For BaHfGa2O6 (I-42m), the question is which pressure gives a lattice parameter a of 5.414 Å, within 0.004 Å. Calculations with PBEsol, run in VASP, are used to answer it. Calculations are available only at the following settings: 0, 1.5, 3, 4.5 and 6 GPa.

The search starts at 0 GPa, and the value there is 5.439 Å.

The value so far is too high. Since pressure usually shortens the lattice parameters, the next setting to try is 1.5 GPa, which gives 5.414 Å. This meets the target within the tolerance, and the search stops after two runs.